### HfSe2 (P6_3/mmc) and number of layers: a step-by-step search for a wanted electron affinity

The task is to find the number of layers at which HfSe2 (P6_3/mmc) has an electron affinity of 5.57 eV, give or take 0.01 eV. We use PBE+D3(BJ) in GPAW 26.7.0 and try one setting after another. Only 1, 2, 3 and 4 layers are available as settings for the runs, and any answer must be chosen from among them.

The first run is made at 4 layers and gives a value of 5.64 eV. Since the first run sat at the edge of the available settings and its value was too high, all remaining candidates lie on one side. Of these, 2 layers comes next, and it gives 5.57 eV. We have found the setting we were looking for: 2 layers gives 5.57 eV, which meets the target of 5.57 eV after two runs.